### Worked example: the strain along [010] under uniaxial stress at which NbMo3 (Cmmm) reaches a given density

At what strain along [010] under uniaxial stress does the density of NbMo3 (Cmmm) reach 9.700 g/cm³, to within 0.007 g/cm³? We answer this with calculations using PET-OMat-S in UPET 0.3.1. Only the settings -2, -1, 0, +1 and +2 % can be computed. Intermediate values are not available.

The opening run is made at -2 %, and it returns 9.726 g/cm³.

It is known that stretching a crystal usually lowers its density. With the present result too high, that points us towards -1 %, and the calculation there gives 9.695 g/cm³.

That result is close enough to the target of 9.700 g/cm³, and the search ends after two runs.

If we interpolate between the calculated points, exactly 9.700 g/cm³ corresponds to about -1.16 %.